For Hf5Ga3 (P6_3/mcm), the question is which biaxial strain in the (0001) plane yields a mean nearest-neighbour distance of 2.765 Å, within 0.001 Å. The answer is sought through SevenNet-0 calculations performed with SevenNet. The runs were restricted to -0.8, 0, +0.8 and +1.6 %, and no other settings can be evaluated.

Starting at 0 %, the value obtained is 2.780 Å.

At this stage the result is too high. It is known that stretching a crystal usually moves its atoms apart. The search therefore moves to −0.8 %, where the value is 2.765 Å. This meets the target within the tolerance. The search concludes after two runs.